The task is to find the biaxial strain in the (001) plane at which Fe2CoRh (Cmcm) has a density of 8.734 g/cm³, to within 0.020 g/cm³. I use PET-OMat-S in UPET 0.3.1 for the runs. Runs are possible at -1.5, 0, +1.5 and +3 %, and at no settings outside this list.

My first run is at 0 % and gives 9.010 g/cm³.

The value so far is too high. Since stretching a crystal usually lowers its density, I moved to +1.5 %, which gave 8.859 g/cm³.

From the last two runs, a linear estimate gives roughly +2.7 %. I use +3 %, as close as the settings allow, and get 8.722 g/cm³.

The search is complete after three runs, as the result falls within the tolerance.